Search over share of Si replaced by Ge for a target mean nearest-neighbour distance in Si5SnC6 (Cm)

Which share of Si replaced by Ge gives Si5SnC6 (Cm) a mean nearest-neighbour distance of 1.9848 Å, within 0.0050 Å? Runs with r2SCAN in VASP are used to find it. Runs are available only at 0, 20, 60, 80 and 100 %.

The first setting is 60 %. It gives 1.9306 Å. The value falls short of the target. With only one run the direction is unclear. At 100 %, the second run gives 1.9858 Å. This value lies close enough to the target of 1.9848 Å. The search is complete. The runs, interpolated, reach exactly 1.9848 Å at about 99.3 %.